The question addressed is which of 12 films with (10-11) faces reaches an electron affinity of 3.212 eV, within 0.070 eV. The electron affinity is obtained candidate by candidate from r2SCAN calculations in the unnamed code.

Values of the mean nearest-neighbour distance from earlier calculations are listed below for all candidates.

| candidate | crystal structure | film | mean nearest-neighbour distance (Å) |
|---|---|---|---|
| Li2Nb2SO5(10-11) | – | 9 Å, S at the surface | 1.9422 |
| Zr2Ge4SeO11(10-11) | – | 12 Å, Se at the surface | 1.8980 |
| ZrGe2O6(10-11) | – | 12 Å, O at the surface | 1.8687 |
| TiFeO3(10-11) | R-3 | 8.3 Å | 1.8662 |
| GeO2(10-11) | P3_121 | 10.3 Å | 1.7067 |
| SnSb2Te2S2(10-11) | R-3m | 10.6 Å | 2.6966 |
| TiNiO3(10-11) | R-3 | 8.4 Å | 1.8558 |
| Zr2Ge4SO11(10-11) | – | 12 Å, S at the surface | 1.8907 |
| MgZn2N2(10-11) | P-3m1 | 12.8 Å | 2.0610 |
| BaCd2As2(10-11) | P-3m1 | 6.9 Å | 2.7436 |
| CoAs2O6(10-11) | P-31m | 12.1 Å | 1.8273 |
| Ag6TeO6(10-11) | R-3 | 10.0 Å | 2.0570 |

The choice of candidates is guided by earlier results for films with (10-11) faces, in which a larger mean nearest-neighbour distance mostly accompanies a smaller electron affinity.

1. The search begins with TiNiO3(10-11), which gives 4.563 eV.
2. The value is above the target. A larger mean nearest-neighbour distance is therefore sought, and MgZn2N2(10-11) (2.0610 Å) is calculated next, giving 3.256 eV.

This result matches the target within the tolerance, so the crystal is the one being looked for. The search required two runs.